I looked among 10 crystals that contain carbon for a bulk modulus of 311 GPa, within 5 GPa. The bulk modulus was calculated for one candidate after another, with optB88-vdW in CP2K. I start from the formation energies obtained in earlier calculations, which the table below gives for each candidate.

```
candidate	structure	formation energy (eV/atom)
TaC	rock salt	-0.7918
TaVC2	P4/mmm	-0.6425
HfWCN	P4/mmm	-0.7762
HfTaC2	P4/mmm	-1.0063
Ti3AuC	Pm-3m	-0.7157
HfTiC2	P4/mmm	-1.0354
TiTaC2	P4/mmm	-0.9679
Hf2CN4	P-3m1	-1.4254
ZrHfCN	P3m1	-1.4675
TaNbC2	P4/mmm	-0.7142
```

I relied on a trend seen in earlier results for crystals that contain carbon: where the formation energy is higher, the bulk modulus is mostly higher as well. The first candidate is ZrHfCN, and its bulk modulus comes out as 242 GPa. Since the result is too low, the next candidate has a higher formation energy. I chose HfTiC2 (-1.0354 eV/atom), which gives 239 GPa. The rule of thumb failed for HfTiC2, whose result moved away from the target. The formation energy is not the only factor, so I went on with the search. Since the result is too low, the next candidate has a higher formation energy. I chose TaVC2 (-0.6425 eV/atom), which gives 308 GPa. This is the crystal sought, with a value that matches 311 GPa within the tolerance.